The question is which of 13 crystals that contain sulfur has a band gap of 4.86 eV, within 0.10 eV. We calculate the band gap one candidate at a time with HSE06@PBE in GPAW. The crystal structures had been relaxed beforehand with r2SCAN.

For reference, the known values of mean atomic mass are:

| candidate | mean atomic mass (u) |
|---|---|
| Cd6SeS5 (Cm) | 76 |
| WS3 (P4/ncc) | 70 |
| Na4Mg2SeS3 (P1) | 32 |
| SrSO3 (P2_1/m) | 34 |
| Mg3HgS4 (P3m1) | 50 |
| GeS2O6 (P2_1/c) | 26 |
| LaLuS3 (C2/m) | 82 |
| Mg3Zn3Se4S2 (P-4m2) | 54 |
| CsGaS2 (C2/c) | 67 |
| Sn4SeSO6 (R3m) | 57 |
| In2CdS4 (Ama2) | 67 |
| MgS (zinc blende) | 28 |
| Zn2CdHg3Se3S3 (P31m) | 98 |

Earlier results for crystals that contain sulfur show that a higher mean atomic mass mostly goes with a smaller band gap. We use that to guide the choice.

Our first run is on Mg3Zn3Se4S2, which gives 2.96 eV.

That is too low, so we move to a crystal with a lower mean atomic mass: GeS2O6, at 26 u. It gives 4.85 eV.

This crystal fits the requirement, which wraps up the search after two runs.